The task is to pick out, from 11 crystals that contain magnesium, a crystal whose band gap is 2.74 eV within 0.20 eV. Candidates are run one after another with PBEsol in Quantum ESPRESSO. Before starting, the mean atomic mass of each crystal is available, as follows.

| candidate | mean atomic mass (u) |
|---|---|
| Ca3MgOF6 (Pmn2_1) | 25 |
| MgZn2Be2O5 (Cm) | 25 |
| Y2MgSe4 (spinel) | 74 |
| MgSiN2 (Pna2_1) | 20 |
| LaMgScO4 (I4mm) | 39 |
| MgSe2O5 (C2/c) | 33 |
| SrMgHfTiO6 (Pmmm) | 43 |
| Mg2Ti3O8 (P6_3mc) | 25 |
| LiMgPt6 (P4/mmm) | 150 |
| MgCoF4 (Cmmm) | 27 |
| Mg3ZnSe3S (P4/mmm) | 51 |

Earlier results for crystals that contain magnesium show that those with a higher mean atomic mass mostly have a smaller band gap. Used this to choose the next candidate.

Began with MgSe2O5 and got 3.27 eV. That is above the target. Moved to a higher mean atomic mass with Mg3ZnSe3S, at 51 u. Result: 0.00 eV. From a linear estimate the target should lie at a mean atomic mass of about 36 u. The nearest candidate still untried is LaMgScO4, at 39 u, which gives 2.74 eV. This crystal meets the target of 2.74 eV. Search ended after three runs.